Using MACE-MPA-0 in MACE, candidates among 13 crystals that contain vanadium are calculated one by one until one has a formation energy within 0.050 eV/atom of -0.884 eV/atom.

For each candidate, earlier calculations provide the volume per atom:

```
candidate,structure,volume per atom (Å³)
TaVN2,P-6m2,9.9
V3Co2NiSi3,P3m1,13.7
NbV,P4/nmm,15.8
VGa2,P6_422,15.0
TaNb4VN6,P-6,11.2
SrVS3,P6_3/mmc,21.0
HfV2NiSi4,Pm,13.7
VMoSi,half-Heusler,16.4
Zr2VCN2,I4mm,11.6
Hf2Ti2VN5,Imm2,10.4
VIrSi2,Pmc2_1,13.2
VW2,Fmmm,15.4
V5WN6,C2/m,9.1
```

Among crystals that contain vanadium, a larger volume per atom has mostly gone with a higher formation energy in earlier results, so the search uses this as a guide.

1. For Hf2Ti2VN5, the first candidate, the calculation gives -1.634 eV/atom.
2. To bring the value up, VGa2 is taken next, since its volume per atom is larger (15.0 Å³). The result is -0.128 eV/atom.
3. Drawing a straight line through the last two results gives a volume per atom of about 12.7 Å³ for the target. Next, then, is VIrSi2 (13.2 Å³), with -0.373 eV/atom.
4. Too high. Next is TaNb4VN6, chosen for its smaller volume per atom of 11.2 Å³, and it gives -0.918 eV/atom.

Here the crystal meets the target of -0.884 eV/atom, and no further candidates need checking.